Search for a target ionisation energy among films that contain germanium

Among 12 films that contain germanium, one with an ionisation energy of 4.65 eV within 0.09 eV is sought. Candidates are calculated one after another using r2SCAN in VASP. All structures had been relaxed with PBE prior to the calculations reported here. Values of band gap for the candidates, obtained in earlier calculations, are collected in the table below.

```
candidate,crystal structure,film,band gap (eV)
SiGe3(10-10),P6_3mc,"3.5 Å, H-capped",1.9
Al4GeO8(001),C2/m,22.8 Å,2.5
Si2GeSn(11-20),P3m1,"6.2 Å, H-capped",2.2
ZrGeO4(100),I-4m2,7.7 Å,3.2
GeSnSb2Te5(010),Cm,6.2 Å,0.8
Si3Ge(001),C2/m,"13.4 Å, H-capped",1.2
GeSnTeS(010),Cm,8.4 Å,1.0
Si4GeSn(010),Imm2,"8.1 Å, H-capped",1.1
SrCaGe(100),Pnma,8.2 Å,0.2
Ge3SeO5(001),–,"11 Å, Se at the surface",1.6
Sr3Cd3Ge3Te8Se4(100),–,"13 Å, Se at the surface",1.0
SiGeO4(001),P2/c,7.0 Å,3.3
```

Earlier calculations on films that contain germanium indicate that band gap and ionisation energy mostly rise together: a larger band gap usually accompanies a higher ionisation energy. The candidates are chosen accordingly.

SiGeO4(001) is taken first and gives 7.62 eV.

The value lies above the target. The search therefore moves to Si3Ge(001), with a smaller band gap of 1.2 eV, and obtains 4.90 eV.

This is too high, so a crystal with a smaller band gap is taken next: GeSnTeS(010), whose band gap is 1.0 eV. It gives 4.92 eV.

The calculation for GeSnTeS(010) contradicts the rule of thumb, moving the result away from the target. Other factors besides the band gap play a role, and the search continues. As the result exceeds the target, the next candidate has a smaller band gap. This is GeSnSb2Te5(010), at 0.8 eV, which gives 4.62 eV.

With its result inside the tolerance, this crystal is the one sought, and no further candidates are examined.